Which of 9 bismuth-doped crystals has a change in volume per atom of 3.52 %, within 0.10 %? The change in volume per atom is calculated with SevenNet-0+D3(BJ) in SevenNet, one candidate at a time.

From earlier calculations, the distance to the site's neighbours is known for every candidate:

| candidate | crystal structure | defect | mean distance to neighbours (Å) |
|---|---|---|---|
| W4Se5S3 | Cm | Bi-doped, cell of 24 atoms | 2.7385 |
| As2Te3 | R-3m | Bi-doped, cell of 35 atoms | 3.0235 |
| Ga3InTe4 | P3m1 | Bi-doped, cell of 32 atoms | 2.8654 |
| Mo4Te3Se2S3 | P3m1 | Bi-doped, cell of 36 atoms | 2.7658 |
| Ga4TeSeS2 | P3m1 | Bi-doped, cell of 32 atoms | 2.7767 |
| Si2GeN4 | Cc | Bi-doped, cell of 28 atoms | 2.1329 |
| In2CuAgTe2Se2 | C2 | Bi-doped, cell of 32 atoms | 2.7733 |
| MoS2 | P6_3/mmc | Bi-doped, cell of 24 atoms | 2.7438 |
| ZrHfS4 | C2/m | Bi-doped, cell of 36 atoms | 2.7349 |

Among bismuth-doped crystals, a larger distance to the site's neighbours has mostly gone with a smaller change in volume per atom in earlier results. The search uses this as a guide.

1. First, Bi-doped Ga3InTe4 is calculated, giving 0.88 %.
2. Bi-doped ZrHfS4 follows, as its distance to the site's neighbours of 2.7349 Å is smaller and the last result was too low. The result is 1.61 %.
3. Since the result is too low, Bi-doped Si2GeN4 is chosen for its smaller distance to the site's neighbours (2.1329 Å). It gives 4.46 %.

The search ends without a match. Based on the results so far and the rule guiding the search, the wanted crystal should have a distance to the site's neighbours between 2.1329 Å and 2.7349 Å, but none of the untried candidates falls in that range. The closest result was that of Bi-doped Si2GeN4, at 4.46 %.